Screening crystals that contain tellurium for a crystal with a given elastic constant C11

Suppose we need a crystal with an elastic constant C11 of 112 GPa, within 3 GPa, from a set of 13 crystals that contain tellurium. Calculations with PBE in the unnamed code are done for one candidate after another. Earlier calculations give the volume per atom for every candidate, as listed in the following table.

```
candidate,structure,volume per atom (Å³)
ZnBeTeSe,P3m1,23.123
Mg6TeSe4S,P3m1,27.400
Be3CdTe2S2,R3m,21.403
MgBe3Te2S2,R3m,20.754
ZnHgTeS,P-4m2,27.942
ZnBe3Te3S,R3m,22.024
CdHg2Te3,P3m1,36.635
ZrTeO,P2_13,18.831
Li3TlTe3,Pm-3m,31.248
ZnCdTe2,R3m,32.803
Li2CdSiTe4,I-4,31.675
SnPb2Te2Se,P-3m1,32.750
KBiTe2,R-3m,38.038
```

In earlier results for crystals that contain tellurium, the volume per atom and the elastic constant C11 mostly move in opposite directions, those with a larger volume per atom having a lower elastic constant C11. We follow this trend in choosing.

The first candidate is Mg6TeSe4S, and its elastic constant C11 comes out as 66 GPa. Since the result is too low, we move to ZrTeO, whose volume per atom of 18.831 Å³ is smaller. Its result is 145 GPa. The last two results, taken along a straight line, point to a volume per atom of about 22.410 Å³. Among those left, ZnBe3Te3S with 22.024 Å³ is nearest, and it gives 113 GPa. This crystal is the one we were looking for, found after three runs.